The aim was to find the biaxial strain in the (001) plane at which the volume per atom of TiCl4 (P2/c) reached 24.20 Å³, within 0.03 Å³. Calculations with rev-vdW-DF2 in CP2K 2026.2 were used to answer this. The workflow allowed runs at -2.4, -1.6, -0.8 and 0 % and at no other settings.

Starting at 0 %, the calculated value was 24.74 Å³. The run left the value too high. As stretching a crystal usually gives it more volume, the setting was moved to −1.6 %, and the result was 24.21 Å³. This met the tolerance, and no further runs were needed. In total, two runs were made.